# Finding the pressure that gives BaSrTa2O6 (Amm2) a chosen mean nearest-neighbour distance

For BaSrTa2O6 (Amm2), the mean nearest-neighbour distance is to reach 2.1548 Å, within 0.0020 Å. The pressure needed for this is found with PBE calculations in the unnamed code. The calculations cover only the settings 0, 4, 8 and 16 GPa.

A first run is made at 0 GPa. The result is 2.1827 Å. The result so far is too high. Since pressure usually brings the atoms closer together, the next setting is 4 GPa. It gives 2.1682 Å.

A straight line through the last two points crosses the target at about 7.7 GPa. The run at 8 GPa, the nearest setting, gives 2.1553 Å. The result is close enough to the target. The search took three runs.